Os (hcp): pressure required for a given mean nearest-neighbour distance

The pressure at which the mean nearest-neighbour distance of Os (hcp) equals 2.6837 Å, to within 0.0006 Å, is found by calculations in VASP with PBE. The calculations are restricted to the settings 0, 1.5, 3, 4.5 and 6 GPa.

The first run, at 0 GPa, gives 2.6928 Å.
With the value too high, the next setting is chosen on the side indicated by physics: pressure usually brings the atoms closer together. This gives 1.5 GPa, with the result 2.6897 Å.
Fitting a straight line to the last two runs gives roughly 4.4 GPa. The closest setting is 4.5 GPa, where the value is 2.6836 Å.
The result lies within the tolerance, and the search stops here, after three runs.